## Screening crystals that contain tungsten for a specified Debye temperature

The aim is to identify, among 12 crystals that contain tungsten, a crystal whose Debye temperature is 269.08 K to within 20.00 K. Candidates are calculated one after another with r2SCAN using VASP. The mean nearest-neighbour distance of each candidate is known from earlier calculations and is listed below.

| candidate | structure | mean nearest-neighbour distance (Å) |
|---|---|---|
| WO3 | R-3c | 1.91 |
| WN2 | P6_3/mmc | 1.63 |
| LuWO4 | Cmmm | 2.00 |
| HfW2 | cubic Laves | 2.84 |
| ScWO4 | Cmmm | 1.98 |
| TiWN2 | Pmm2 | 2.15 |
| Au7W | Fm-3m | 2.91 |
| Ta2WB6 | R-3m | 1.96 |
| WC | rock salt | 2.19 |
| Ba2WMoO6 | Fm-3m | 2.17 |
| NbW | Cmmm | 2.79 |
| WMo | Cmmm | 2.74 |

For crystals that contain tungsten, earlier results indicate that mean nearest-neighbour distance and Debye temperature mostly move in opposite directions. Candidates with a larger mean nearest-neighbour distance are therefore expected to have a lower Debye temperature.

The first candidate is WMo, with a Debye temperature of 411.43 K. To bring the result down, a crystal with a larger mean nearest-neighbour distance is chosen, namely Au7W at 2.91 Å, and it yields 130.89 K. The straight line through the two most recent results reaches the target at a mean nearest-neighbour distance of about 2.83 Å. HfW2, whose mean nearest-neighbour distance of 2.84 Å is nearest, yields 315.59 K. The search ended without a match. Taken together, the results so far and the search rule place the wanted crystal at a mean nearest-neighbour distance between 2.84 Å and 2.91 Å, but none of the untried candidates falls in that range. The closest result was that of HfW2, at 315.59 K.